This page tracks a search through 10 crystals that contain silicon for a band gap of 6.5 eV within 0.3 eV, with each candidate calculated separately in the unnamed plane-wave code at the HSE06 level. Structure relaxation was done separately with PBEsol before the calculations shown here.

We already have the mean atomic mass for all candidates, and it is listed here.

```
candidate,mean atomic mass (u)
MgSiO3 (P2_1/c),20.1
Fe6Si2B (P-62m),44.7
Si2Ge3SnN8 (Pm),36.1
Si5Ge3Sn2 (Imm2),59.6
SiO2 (P4_12_12),20.0
Si3Ge (Cm),39.2
Si11C (P3m1),26.7
Si14GeSn (P-42m),36.5
SiGeSnO6 (P1),35.0
TiSiN2O (Cc),24.0
```

Among crystals that contain silicon, a higher mean atomic mass has mostly gone together with a smaller band gap in earlier results. We use this to choose the next candidate.

1. The first candidate is Fe6Si2B, and its band gap comes out as 0.0 eV.
2. Below target. The next choice is SiO2, with a lower mean atomic mass of 20.0 u. Its result is 7.4 eV.
3. The linear estimate from the last two results is a mean atomic mass of about 23.0 u, so we take TiSiN2O, whose mean atomic mass of 24.0 u is nearest among those left. It gives 3.8 eV.
4. From a straight line through the previous two points, the target should correspond to a mean atomic mass near 21.0 u. MgSiO3, with 20.1 u, is the closest candidate left and comes out at 6.6 eV.

Since the result agrees with the target value, 6.5 eV, within the tolerance, this is the crystal we wanted.